# A target density among crystals of four elements

Among 17 crystals of four elements, we look for one with a density of 5.80 g/cm³, to within 0.20 g/cm³. Candidates are calculated one after another with rev-vdW-DF2 in CP2K.

For each candidate, the mean atomic mass is already available:

| candidate | structure | mean atomic mass (u) |
|---|---|---|
| KNaNb2O6 | P4/mmm | 34.4 |
| Cd2HgTe2S | Imm2 | 118.8 |
| In2AuSn2Sb | R3m | 131.0 |
| TaNbMo2S8 | Imm2 | 60.2 |
| Cs2CaSnBr6 | P4/mmm | 90.4 |
| BaAlSiH | P3m1 | 48.4 |
| SrBiS2F | P4/nmm | 75.9 |
| AlIn2Bi2P | I-4m2 | 117.6 |
| SrCaBr3Cl | R3m | 67.1 |
| Cs2AlGaS4 | C2 | 61.3 |
| PtSn2Se2S4 | P-3m1 | 79.9 |
| YAl2Ga3N6 | Cm | 36.3 |
| CaInH2N | P-6m2 | 34.2 |
| ZrTiTeSe3 | P2_1/m | 83.9 |
| TiSn2Se3S3 | P3m1 | 68.7 |
| TiTaVGe3 | Imm2 | 82.9 |
| ScInPI | P4mm | 79.4 |

Earlier results for crystals of four elements show that those with a higher mean atomic mass mostly have a higher density. This guides the choice of the next candidate.

The search begins with KNaNb2O6, which gives 4.46 g/cm³.

Too low. Next is a crystal with a higher mean atomic mass, namely TaNbMo2S8 (60.2 u), which gives 5.39 g/cm³.

Linear estimate: mean atomic mass about 71.6 u. Nearest remaining candidate: TiSn2Se3S3, 68.7 u. Result: 4.84 g/cm³.

The rule of thumb fails for TiSn2Se3S3, whose result moved away from the target. So the mean atomic mass is not sufficient as a guide, and the search proceeds. To raise the result, Cs2CaSnBr6 is taken next, with a higher mean atomic mass of 90.4 u. It gives 3.87 g/cm³.

Contrary to the rule of thumb, Cs2CaSnBr6 lies further from the target. Hence the mean atomic mass does not decide alone, and the search goes on. Since the value is below the target, we move to a higher mean atomic mass and take In2AuSn2Sb, whose mean atomic mass is 131.0 u. The result is 7.46 g/cm³.

A straight line through the last two results puts the target at a mean atomic mass of about 112.2 u. Of the remaining candidates, AlIn2Bi2P comes nearest (117.6 u). It gives 5.94 g/cm³.

The result is within the tolerance, so this is the crystal that was looked for.